**Choosing the biaxial strain in the (001) plane for a set volume per atom in Zn5TeS4 (I-4m2)**

This search looks for the biaxial strain in the (001) plane that gives Zn5TeS4 (I-4m2) a volume per atom of 19.39 Å³ ± 0.04 Å³. The runs are made with LDA in VASP. Results can be obtained at -4.5, -3, -1.5 and 0 % only.

At 0 %, the first calculation gives 20.19 Å³. So far the value is too high. It is known that stretching a crystal usually gives it more volume. This points to −1.5 % as the next setting. The result is 19.95 Å³. By a straight line through the last two results, the target lies at about −5.0 %. The nearest setting available is −4.5 %. There the result is 19.41 Å³. This is within the tolerance of the target. The search ends with three runs in total.